Search over pressure for a specified volume per atom of Ni3Sn2Bi2 (Cm)

At what pressure does Ni3Sn2Bi2 (Cm) have a volume per atom of 19.235 Å³, within 0.080 Å³? This is determined by calculation, using MACE-MPA-0 in MACE. For this study, calculations are possible at 0, 3, 6 and 9 GPa and at no other setting.

A first calculation at 0 GPa yields 19.900 Å³. The result stands too high, and pressure lowers the volume per atom. On that basis 3 GPa is chosen next and gives 19.230 Å³. This is within tolerance of the target, so the search ends after two runs. An interpolation between the results places an exact 19.235 Å³ at about 2.98 GPa.